## Band gap of BaSrTi2O6 (P4mm) as a function of biaxial strain in the (001) plane

The biaxial strain in the (001) plane at which BaSrTi2O6 (P4mm) has a band gap of 1.628 eV (tolerance 0.010 eV) is determined from a series of PBEsol calculations with VASP. Calculations are available only at -1.5, 0, +1.5 and +3 %.

The search begins at 0 % with a result of 1.789 eV. Too high, and with a single point the direction is undetermined. A second run at +3 % yields 1.623 eV.

This is within the tolerance of the target, and the search ends. An interpolated estimate of the setting for exactly 1.628 eV is +2.91 %.